Crystals that contain silver: selection by minimum optical phonon frequency

To identify which of 11 crystals that contain silver had a minimum optical phonon frequency of 26.6 cm⁻¹ within 3.0 cm⁻¹, the candidates were calculated individually with PBEsol in the unnamed plane-wave code. Values of the volume per atom for each candidate were available from earlier calculations and are listed in the following table.

| candidate | structure | volume per atom (Å³) |
|---|---|---|
| Ta2AgSb3 | P-4m2 | 20.3 |
| InCuAg2 | Pmm2 | 16.5 |
| In2Ag2TeSe3 | C2 | 28.6 |
| LiAl2AgTe4 | I-4 | 29.6 |
| TiGa2Ag | P4/mmm | 15.6 |
| VAg3O4 | C2/c | 14.0 |
| CuAgI2 | P3m1 | 29.5 |
| Al2NiAg | Heusler | 13.7 |
| InCuAg2 | P-6m2 | 17.0 |
| In3NiAg | P3m1 | 19.5 |
| InAgAu2Sb | P3m1 | 21.9 |

Among crystals that contain silver, a larger volume per atom had been found mostly to go with a lower minimum optical phonon frequency in earlier results. The search made use of this trend.

1. The search began with VAg3O4, which gave a minimum optical phonon frequency of 40.9 cm⁻¹.
2. Being too high, the result led to the choice of InCuAg2 (P-6m2), a crystal with a larger volume per atom of 17.0 Å³, which yielded 50.7 cm⁻¹.
3. Contrary to the rule of thumb, the calculation for InCuAg2 (P-6m2) led away from the target. The volume per atom was therefore not a complete guide. To lower the result, a candidate with a larger volume per atom was selected, namely InAgAu2Sb (21.9 Å³). It gave 62.6 cm⁻¹.
4. For InAgAu2Sb, the result moved in the wrong direction, so the volume per atom alone did not determine the outcome. Being too high, the result led to the choice of In2Ag2TeSe3, a crystal with a larger volume per atom of 28.6 Å³, which yielded 26.6 cm⁻¹.

The value agreed with the target of 26.6 cm⁻¹, so this crystal was taken as the one sought.